The target was a volume per atom of 22.9 Å³, within 0.2 Å³, for CsO (Immm), to be reached by choosing the share of Cs replaced by Rb. The calculations were done with PBEsol in Quantum ESPRESSO 7.5. The calculations could be set up only at the following settings: 0, 25, 50, 75 and 100 %.

The first calculation was done at 50 % and gave 23.5 Å³. The value was above the target. With only one run the direction was unknown, so a second run followed at 100 %, giving 21.6 Å³. A linear estimate from the last two runs put the target at about 66 %, so the next run was at 75 %, the closest setting available. It gave 22.5 Å³. The search ended without a match. Settings 50 % and 75 % are neighbours, and their results bracketed 22.9 Å³, yet both fell outside the tolerance. 75 % came closest at 22.5 Å³, and linear interpolation placed the target near 65 %.